This brief looks for the biaxial strain in the (001) plane at which WMoO6 (Amm2) has a mean nearest-neighbour distance of 1.7853 Å, to within 0.0010 Å. The calculations use r2SCAN and are run with the unnamed plane-wave code. For reference, the available settings are -2, -1, 0, +1 and +2 %, and no others.

Starting at 0 %, the calculation gives 1.7804 Å.

The value so far is too low. Since stretching a crystal usually moves its atoms apart, the next run moves to +1 %, which gives 1.7855 Å. With this, the target of 1.7853 Å is reached within the tolerance, and no further runs are needed.